**Finding the thickness of a hydrogen-capped film with (10-10) faces that gives SiGe (wurtzite) a target band gap**

At which thickness of a hydrogen-capped film with (10-10) faces does the band gap of SiGe (wurtzite) come to 0.715 eV, within 0.020 eV? This was determined from PBE calculations in Quantum ESPRESSO. Structural relaxation was done separately with PBEsol, and the relaxed structures were used as input. Only a fixed set of settings can be used for the runs, namely 6.8, 10.1, 13.5 and 16.9 Å.

The first run, at 10.1 Å, gives 0.827 eV. Too high a value is obtained. To find the direction, a further run was made at 6.8 Å, with a result of 1.057 eV.

As the last step moved away from the target, a run at 16.9 Å on the opposite side was made. It yields 0.633 eV. The results at 10.1 Å and 16.9 Å bracket the target. A run at 13.5 Å, between the two, yields 0.706 eV. The result is close enough to the target of 0.715 eV, and four runs were needed in total.

Each of the runs discussed above is collected in the table that follows, ordered as they were run.

<table>
<tr><th>thickness (Å)</th><th>band gap (eV)</th></tr>
<tr><td>10.1</td><td>0.827</td></tr>
<tr><td>6.8</td><td>1.057</td></tr>
<tr><td>16.9</td><td>0.633</td></tr>
<tr><td>13.5</td><td>0.706</td></tr>
</table>